To find the biaxial strain in the (001) plane at which the maximum zone-centre phonon frequency without LO shift of CsBr (rock salt) is 70.73 cm⁻¹, within 1.00 cm⁻¹, I ran a series of calculations with PBE+D4 in VASP 6.6.1. Runs are possible only at -4.5, -3, -1.5 and 0 %, so that is the set of settings to choose from.

My starting point was −3 %, and the result there was 89.27 cm⁻¹. The value was too high. A single run says nothing about the direction, so the second run went to 0 %, where the result was 70.93 cm⁻¹. Since this lies within the tolerance, the search was complete after two runs.